Among 8 crystals that contain carbon, we look for one with a formation energy of 0.39 eV/atom, within 0.04 eV/atom, calculating the formation energy with PBEsol in VASP for one candidate at a time. We start from the volume per atom values of the candidates, which earlier calculations have already provided.

| candidate | structure | volume per atom (Å³) |
|---|---|---|
| CsB3C5 | Amm2 | 15.73 |
| HfW2C3 | P-3m1 | 10.80 |
| HfCrC | Pnma | 12.85 |
| Ta4PtSnC4 | P3m1 | 15.58 |
| Ti6CN5 | C2/m | 9.40 |
| Mn4Fe4CO | Pmmm | 10.74 |
| Ge2SnPb3C2 | R3m | 22.76 |
| Ti4Fe2CN | P-3m1 | 11.51 |

Among crystals that contain carbon, a larger volume per atom has mostly gone together with a higher formation energy in earlier results. This trend guides which candidate we try next.

The first candidate is Ti4Fe2CN, with a formation energy of -0.71 eV/atom. This is too low, so we turn to a crystal with a larger volume per atom: CsB3C5, whose volume per atom is 15.73 Å³. It gives 0.14 eV/atom. The value lies below the target, so we move to Ge2SnPb3C2, whose larger volume per atom of 22.76 Å³ should help. It gives 0.89 eV/atom. None of the candidates left untried has a volume per atom between 15.73 Å³ and 22.76 Å³, which is where the results and the search rule place the crystal we want. We therefore close the search without a match. Of all the crystals computed, CsB3C5 came nearest, at 0.14 eV/atom.